GaAs (zinc blende): setting the band gap by changing the thickness of a film with (110) faces

The target is a band gap of 0.759 eV for GaAs (zinc blende), with a tolerance of 0.050 eV. The thickness of a film with (110) faces is varied, and each setting is calculated with LDA in VASP 6.6.1. The structures used here were relaxed with PBE before these calculations were made. Only the values 4.1, 10.2, 16.3 and 22.4 Å can be sampled in the calculations.

The starting point is 4.1 Å. It gives 1.380 eV.

Run one used the outermost setting, and the value came out too high. The remaining settings are all on one side. The search moved to 16.3 Å. This run gave 0.548 eV.

Since the target falls between the values at 4.1 Å and 16.3 Å, the next run is at 10.2 Å. It gives 0.731 eV.

The value is within the tolerance. No further runs are needed. The search took three runs.